**Screening crystals that contain carbon for a given effective hole mass**

Question: which of 11 crystals that contain carbon reaches an effective hole mass of 0.56 mₑ, within 0.07 mₑ? I compute candidates one by one using LDA in Quantum ESPRESSO 7.5. Known band gaps from earlier calculations, one per candidate:

```
candidate  structure  band gap (eV)
ZrSiC2           R3m            0.9
HfTiC2        P6_3mc            0.5
TiSi4C5          R3m            1.1
HfSiC2        P6_3mc            1.0
ZrCO4       I4_1/amd            4.3
SiSn3C4        P-43m            1.7
Si5C7             P1            0.8
ZrSiC2        P6_3mc            0.6
SrCaC2O6         R-3            4.9
CO2            I-42d            7.6
CO2         P4_12_12            6.5
```

Earlier results for crystals that contain carbon show that those with a larger band gap mostly have a larger effective hole mass. I use this to guide the choice.

1. Starting with HfSiC2, I obtain 0.35 mₑ.
2. Below the target, so the next candidate should have a larger band gap. SiSn3C4, at 1.7 eV, gives 0.50 mₑ.

It matches the target of 0.56 mₑ, and I stop after two runs.